At what strain along the line at right angles to a shortest lattice vector under uniaxial stress does the electron affinity of GeS2 (single layer) reach 4.269 eV, to within 0.020 eV? We answer this with PBEsol calculations in VASP 6.6.1. Calculations are available only at -1.5, 0, +1.5 and +3 %, so the answer has to be one of these settings.

The search opens with a run at 0 %, which gives 4.097 eV. This is too low, and a single run does not tell us which way to move, so a second run is made at +1.5 %. It gives 4.255 eV. This lies within the tolerance, so 4.269 eV counts as reached after two runs in total.